## Ge2N2O (Cmc2_1): setting the strain normal to the plane by biaxial strain in the (001) plane

Sought here is the biaxial strain in the (001) plane that gives Ge2N2O (Cmc2_1) a strain normal to the plane of −0.332 % within 0.030 %. The values come from PBE in CP2K. Sampling is restricted to -1.6, -0.8, +0.8 and +1.6 %, with nothing in between.

At +0.8 %, the first run gives −0.157 %. So far the result is too high. Because a crystal that is stretched in a plane usually gets thinner across it, the search turns to +1.6 %. The run there gives −0.333 %. This falls within the tolerance, so the search for −0.332 % ends with two runs.